At which biaxial strain in the (001) plane does the mean nearest-neighbour distance of SrTi2PbO6 (P4/mmm) reach 2.1200 Å, within 0.0007 Å? Calculations with PET-MAD-S 1.6 in UPET answer this. Runs are available only at -0.75, 0, +0.75 and +1.5 %.

At 0 %, the starting value is 2.1149 Å.

+0.75 % is run next, because the value is too low and stretching a crystal usually moves its atoms apart. It gives 2.1197 Å. The result is within tolerance, which ends the search after two runs.